Which of the crystals that contain tin has the wanted volume per atom

Which of 9 crystals that contain tin has a volume per atom of 11.7 Å³, within 0.7 Å³? The volume per atom is calculated for one candidate at a time with PBEsol in VASP 6.6.1.

The mean atomic mass of every candidate is already known. The table lists it.

```
candidate,mean atomic mass (u)
GeSn (Pmna),95.67
HfWSi4Sn2O16 (P-4m2),40.34
CdSnTe2 (P-4m2),121.58
CaMgSnPBr3 (Pmmm),64.83
CuAu3Sn4 (P-3m1),141.16
Si2Ge5Sn5 (Cm),84.41
Zr5CuSn3 (P6_3/mcm),97.31
ScNbSn4 (I422),102.12
Hf2Cd3SnO9 (P3m1),63.79
```

For crystals that contain tin, previous results link the two properties. A higher mean atomic mass usually comes with a larger volume per atom. This guides the choice.

The first candidate is Si2Ge5Sn5. Its volume per atom comes out as 27.1 Å³. Too high a result points to a crystal with a lower mean atomic mass. The choice is HfWSi4Sn2O16, with 40.34 u. It yields 10.8 Å³. The value lies below the target. A higher mean atomic mass is called for, and Hf2Cd3SnO9, at 63.79 u, gives 13.6 Å³. The search ends without a match. On the results so far and the rule that guided the search, the wanted crystal should have a mean atomic mass between 40.34 u and 63.79 u. None of the untried candidates lies in that range. The closest result was that of HfWSi4Sn2O16, at 10.8 Å³.